This search covers 12 crystals of space group Cm. It seeks a minimum direct gap of 3.61 eV (tolerance 0.08 eV) and calculates it with PBE+D3 in CP2K for one candidate at a time. Each candidate's mean atomic mass is known beforehand, as listed below.

```
candidate    mean atomic mass (u)
MgZn3S4                     43.59
GaAl3N4                     25.84
MgZn3O4                     35.56
AlGa2InSe6                  75.51
Bi6Te4Se3S2                137.69
AlGa2SbAs2                  73.01
MgZn3Te4                    91.36
Zn3CdHg2Te6                122.94
BiSbSe3                    113.53
MgZn3Se4                    67.04
Cd2SbPS6                    56.99
BiSbS3                      85.38
```

Guide for crystals of space group Cm, from earlier results: a higher mean atomic mass mostly comes with a smaller minimum direct gap. The first candidate is MgZn3O4. Its minimum direct gap comes out at 1.24 eV. Too low, so next is GaAl3N4, with its lower mean atomic mass (25.84 u). It comes out at 3.58 eV. With this result the search is complete: this crystal meets 3.61 eV.